Locating a target surface energy among films with (110) faces

The search concerns 12 films with (110) faces, of which one with a surface energy of 2.04 J/m² (within 0.10 J/m²) is wanted. Each surface energy is calculated separately with LDA in VASP 6.6.1.

The candidates are listed below together with their mean nearest-neighbour distance, taken from earlier calculations.

| candidate | crystal structure | film | mean nearest-neighbour distance (Å) |
|---|---|---|---|
| Cu(110) | fcc | 7.5 Å | 2.4272 |
| BaS(110) | rock salt | 4.4 Å | 2.9136 |
| Li(110) | fcc | 9.2 Å | 2.9714 |
| In2Si2O7(110) | C2/m | 15.4 Å | 1.7146 |
| CdTe(110) | zinc blende | 9.1 Å | 2.7411 |
| Mo(110) | bcc | 17.6 Å | 2.6573 |
| ScInN2(110) | P4/mmm | 11.3 Å | 2.2138 |
| RuGe(110) | CsCl type | 8.5 Å | 2.5399 |
| ZrSiO4(110) | I4_1/amd | 7.0 Å | 1.7159 |
| Li2AgSn(110) | Heusler | 6.7 Å | 2.6677 |
| Fe2CoNi(110) | P4/mmm | 5.1 Å | 2.3918 |
| MgAg(110) | CsCl type | 6.9 Å | 2.7590 |

Earlier results for films with (110) faces show that a larger mean nearest-neighbour distance mostly goes with a lower surface energy. This is used to guide the choice.

1. For MgAg(110), taken first, the surface energy is found to be 1.03 J/m².
2. This is too low, so a crystal with a smaller mean nearest-neighbour distance is taken next: Fe2CoNi(110), with 2.3918 Å. It gives 3.16 J/m².
3. From a linear estimate through the last two results, the target corresponds to a mean nearest-neighbour distance of about 2.5849 Å. The closest remaining candidate is RuGe(110), with 2.5399 Å, which yields 1.68 J/m².
4. A straight line through the last two results places the target at a mean nearest-neighbour distance of about 2.5039 Å. Of the remaining candidates, Cu(110) comes nearest (2.4272 Å) and gives 2.08 J/m².

With this result, the search is concluded. This crystal meets the target.